# Matching a required band gap within crystals that contain tin

Sought: one of 9 crystals that contain tin with a band gap of 1.7 eV, within 0.1 eV. Candidates are calculated one at a time with LDA in ABINIT. Before these calculations, each structure was relaxed with r2SCAN.

The mean atomic mass of each candidate is already known:

| candidate | structure | mean atomic mass (u) |
|---|---|---|
| ZnSnP2 | P-4m2 | 61.5 |
| Ba2TiSnO6 | Amm2 | 53.7 |
| Si3Ge2SnN8 | Pm | 32.9 |
| SrGaSnH | P3m1 | 69.3 |
| SiSn | rock salt | 73.4 |
| SiSnC2 | Pmm2 | 42.7 |
| WSiSn2O8 | R3m | 48.1 |
| SrPtSn3 | I4mm | 127.8 |
| KSnP | P6_3mc | 62.9 |

Within crystals that contain tin, earlier results show mean atomic mass and band gap mostly moving in opposite directions, a higher mean atomic mass with a smaller band gap. This guides the search.

SrPtSn3 is calculated first and gives 0.0 eV.

The value lies below the target, so SrGaSnH is chosen for its lower mean atomic mass, 69.3 u. It yields 0.4 eV.

The result lies below the target, so Si3Ge2SnN8 is tried next, as its mean atomic mass is lower (32.9 u). It gives 2.6 eV.

The last two results, joined by a straight line, suggest a mean atomic mass of about 47.8 u. The nearest candidate still available is WSiSn2O8 at 48.1 u. It gives 1.8 eV.

The result is within the tolerance. This crystal is the one sought, found after four runs.